The aim is to find, among 15 crystals of three elements, one with a longitudinal speed of sound of 7.03 km/s (tolerance 0.20 km/s). Each candidate is calculated in turn with SevenNet-l3i5 in SevenNet. The mean nearest-neighbour distance of each candidate is known from earlier calculations and listed below.

```
candidate  structure  mean nearest-neighbour distance (Å)
Ga2Pd3Sn2         Cm                               2.6260
ZnCdO2           R3m                               2.0513
LaTiGe2         Cmcm                               2.7599
MgGeN2          P3m1                               1.8907
LaSeO           Cmce                               2.4200
FeCoB2        P2_1/m                               1.9505
La9Pd4Pt2         P1                               2.9954
WSe3O12          R-3                               1.8372
B4BiP3          Amm2                               2.0284
MgZnSe2         P3m1                               2.5252
Al2RhRu         P2/m                               2.5698
CrMoC2          R-3m                               2.0965
SrHfCu10      P6/mmm                               2.5494
NbBiO5            Cc                               1.9835
VW4N5           I4/m                               2.0661
```

Earlier results for crystals of three elements show that those with a larger mean nearest-neighbour distance mostly have a lower longitudinal speed of sound, which guides the choice. First up is MgGeN2: 7.27 km/s. Since the value is too high, we pick FeCoB2 with its larger mean nearest-neighbour distance (1.9505 Å) and obtain 7.30 km/s. The result for FeCoB2 went against the expected trend, so factors besides the mean nearest-neighbour distance matter. The search goes on. Since the value is too high, we pick B4BiP3 with its larger mean nearest-neighbour distance (2.0284 Å) and obtain 7.10 km/s. That matches 7.03 km/s within tolerance, and this crystal is the one looked for, found after three runs.